Shear modulus as a selection criterion for crystals of space group P4/mmm

The aim is to identify which of 11 crystals of space group P4/mmm has a shear modulus of 28 GPa, within 4 GPa. The shear modulus is calculated for one candidate at a time, using PBE+D3(BJ) in CP2K 2026.2. The table below lists the previously calculated mean nearest-neighbour distance for each of the candidates.

```
candidate  mean nearest-neighbour distance (Å)
RbGeIBr2                                3.0059
Sn2AsP                                  2.8309
RbSrIBr2                                3.2458
CsRbCl2                                 3.5136
RbSnIBr2                                3.1743
SrCaF4                                  2.4335
CsRbI2                                  3.8969
BaCdO2                                  2.6131
SrGe2PbO6                               2.0942
SrCaGe2O6                               2.0581
Ba2CaPbO                                2.8377
```

Among crystals of space group P4/mmm, a larger mean nearest-neighbour distance has mostly been found together with a lower shear modulus in earlier results, and the search is directed accordingly. The first candidate is RbGeIBr2, whose shear modulus comes out as 13 GPa. Being below the target, this result points to a crystal with a smaller mean nearest-neighbour distance. Sn2AsP, whose mean nearest-neighbour distance is 2.8309 Å, gives 41 GPa. A linear estimate from the two most recent results puts the target near a mean nearest-neighbour distance of 2.9122 Å. The nearest remaining candidate is Ba2CaPbO (2.8377 Å), which yields 27 GPa. The value agrees with the target of 28 GPa within the tolerance, so this crystal is the one being looked for.